Target: volume per atom of SiGe (zinc blende) equal to 20.91 Å³, within 0.02 Å³. The biaxial strain in the (001) plane needed is found from Tersoff calculations in LAMMPS. No settings other than -1.5, -1, -0.5 and 0 % can be run.

The first run is made at −1 %. Result: 21.02 Å³.

Because stretching a crystal usually gives it more volume, and the value obtained so far is too high, the search was moved to −1.5 %. This run gave 20.90 Å³. This meets the target of 20.91 Å³ within the tolerance. No further runs were made.